## Finding the biaxial strain in the (0001) plane that gives LaAl2BiO6 (R32) a target minimum direct gap

The question is which biaxial strain in the (0001) plane gives LaAl2BiO6 (R32) a minimum direct gap of 2.42 eV, within 0.01 eV. Runs at several settings with PBEsol in CP2K 2026.2 answer it. All geometries had been relaxed with r2SCAN prior to the calculations reported here. For reference, the available settings are -1, 0, +1 and +2 %, and no others.

A first run is made at 0 %. The result is 2.59 eV. Since the result is too high and the direction is not yet known, the next run is at +2 %. It yields 2.42 eV. That is close enough to the target of 2.42 eV, and the search stops here.